# The degree of spin polarisation near the Fermi level of crystals that contain nitrogen and a search for a target value

Which of 13 crystals that contain nitrogen has a degree of spin polarisation near the Fermi level of 28 %, within 3 %? Calculations in VASP with MS2 answer this, one candidate after another. The geometries come from an earlier relaxation with PBEsol, a separate method.

The following table gives one known value per candidate, the mean atomic mass.

```
candidate  structure  mean atomic mass (u)
ZrCrN2         P-3m1                 42.81
NbCrWN3         Imm2                 61.79
Ti4TaN5        P-6m2                 44.25
CrMoN3F3          Cm                 30.87
Co2NCl          P3m1                 41.83
Cu2NCl          P3m1                 44.14
Er3AlN         Pm-3m                108.55
ZrCrN2         P-6m2                 42.81
CrN        rock salt                 33.00
Mn2NCl          P3m1                 39.83
HfCrCN           R3m                 64.13
Dy3AlN         Pm-3m                105.70
TaNbCrN3        Imm2                 61.31
```

Within crystals that contain nitrogen, crystals with a higher mean atomic mass mostly show a higher degree of spin polarisation near the Fermi level. This comes from earlier results. It guides which candidate we try.

The first crystal tried is Er3AlN. The result is 78 %. This result is too high. A crystal with a lower mean atomic mass is tried next. That is HfCrCN, with a mean atomic mass of 64.13 u. It gives 52 %. This is above the target. A lower mean atomic mass should help. ZrCrN2 (P-3m1) has a mean atomic mass of 42.81 u, and its result is 19 %. Drawing a straight line through the two latest results gives a mean atomic mass of about 48.62 u. The nearest candidate left is Ti4TaN5, with a mean atomic mass of 44.25 u. Its result is 28 %. This crystal meets the target within the tolerance. No further candidates are needed.